Calculations with HSE06 in VASP 6.6.1 were used to locate the biaxial strain in the (110) plane at which the minimum direct gap of MgIn4HgS8 (F-43m) came to 1.64 eV, within 0.03 eV. Prior to these calculations, the structures were relaxed with r2SCAN. Only the settings 0, +1.5, +3 and +4.5 % were available for the calculations.

The search began at 0 %, which gave 2.08 eV. With the first result too high at an end of the available range, all remaining candidates lay on a single side. +3 % was tried next and gave 1.66 eV. With this value within the tolerance, the search ended.